We determine the thickness of a film with (110) faces at which GaN (zinc blende) attains a surface energy of 2.061 J/m² to within 0.006 J/m², using Tersoff in LAMMPS. The accessible settings are restricted to 4.9, 8.1, 11.3 and 14.6 Å.

A first calculation at 4.9 Å returns 2.153 J/m².

The opening run at the edge of the range produced a value that is too high. With one side excluded, the search continues at 8.1 Å, which yields 2.064 J/m². This value falls inside the tolerance, which concludes the search.